## How to set the biaxial strain in the (001) plane so that VCoSi (half-Heusler) reaches a chosen density

We want the biaxial strain in the (001) plane at which VCoSi (half-Heusler) has a density of 6.021 g/cm³, give or take 0.010 g/cm³. The runs below use PBEsol in VASP. The settings available are -3, -2, -1 and 0 %. No other values can be run.

The first run, at 0 %, gives 5.945 g/cm³. At this point the result is too low. The physics helps here: stretching a crystal usually lowers its density. So -2 % is the sensible next step, and it returns 6.086 g/cm³.

A straight line through the last two runs reaches the target at about -1.1 %. The nearest available setting is -1 %, which gives 6.016 g/cm³. That is within the tolerance, so the search stops here.

Below is a summary of every calculation mentioned above, listed in the order it was done.

\begin{tabular}{lr}
\hline
strain (\%) & density (g/cm³) \\
\hline
0 & 5.945 \\
-2 & 6.086 \\
-1 & 6.016 \\
\hline
\end{tabular}